Which of 9 crystals that contain gallium has a volume per atom of 14.74 Å³, within 0.50 Å³? The volume per atom is calculated with PET-OMat-S in UPET 0.3.1, one candidate at a time. The following table lists the mean atomic mass of each candidate, which is already available.

```json
[
  {"candidate": "BaZn3Ga (I4mm)", "mean atomic mass (u)": 80.6},
  {"candidate": "LaGaAu (P6_3/mmc)", "mean atomic mass (u)": 135.2},
  {"candidate": "Ga4In2As3N3 (Cm)", "mean atomic mass (u)": 64.6},
  {"candidate": "Ti4GaBiC2 (P-6m2)", "mean atomic mass (u)": 61.8},
  {"candidate": "Al3Ga5N8 (Cm)", "mean atomic mass (u)": 33.9},
  {"candidate": "Ga2Co3GeSn (C2/c)", "mean atomic mass (u)": 72.5},
  {"candidate": "Al3Ga4InSbAs7 (Pm)", "mean atomic mass (u)": 70.1},
  {"candidate": "GaIn2BAs4 (I-4)", "mean atomic mass (u)": 76.2},
  {"candidate": "CrGa2O4 (spinel)", "mean atomic mass (u)": 36.5}
]
```

The choice is guided by earlier results for crystals that contain gallium, in which a higher mean atomic mass mostly coincides with a larger volume per atom.

1. For the first candidate, Al3Ga5N8, the volume per atom comes out as 11.32 Å³.
2. The value is too low, so we turn to Ti4GaBiC2, whose mean atomic mass is higher at 61.8 u. Its result is 15.01 Å³.

This crystal satisfies the tolerance and is the one looked for, and the search concludes after two runs.